Sought is a crystal among 10 crystals of space group P2_1 whose formation energy is -0.61 eV/atom (within 0.05 eV/atom). Candidates are calculated one after the other with PBEsol, using VASP.

Known values of mean atomic mass for all candidates are given in the following table.

```
candidate  mean atomic mass (u)
CrFeSiGe                   52.1
Re2SiGe                   118.3
Al2CoNi                    42.9
IrMoGe2                   108.4
NbInS2O2                   50.6
Zn3WN4                     54.5
AlPO4                      20.3
CoPtSi2                    77.5
SiGeAs2O                   53.3
CoIrSi2                    76.8
```

Previous calculations on crystals of space group P2_1 mostly show a higher formation energy for those with a higher mean atomic mass. The search was guided accordingly.

1. The search is started with CoIrSi2. Its formation energy is found to be -0.67 eV/atom.
2. The value lies below the target, and a candidate with a higher mean atomic mass is taken: IrMoGe2 (108.4 u), which gives -0.21 eV/atom.
3. Fitting a straight line to the last two results gives a mean atomic mass of about 80.9 u. So CoPtSi2 is next, at 77.5 u. Its result is -0.53 eV/atom.

Search outcome: no match. According to the guiding rule and the values computed so far, the wanted crystal should have a mean atomic mass in the range 76.8 u to 77.5 u. No candidate left untested falls within this range. The closest value, -0.67 eV/atom, was given by CoIrSi2.